# Finding the strain along [0001] under uniaxial stress that gives CaSnO3 (R-3) a chosen volume per atom

The question is which strain along [0001] under uniaxial stress brings the volume per atom of CaSnO3 (R-3) to 13.34 Å³, within 0.01 Å³. Runs with PBEsol in VASP are used to find it. Each calculation must use one of the settings -0.5, 0, +0.5 and +1 %. Settings outside this list are not available.

Starting at 0 %, the calculation returns 13.38 Å³.

It is known that stretching a crystal usually gives it more volume. With the current value too high, this fixes the side on which the next setting lies. The run at −0.5 % gave 13.34 Å³.

This value is within the tolerance. The search ends after two runs.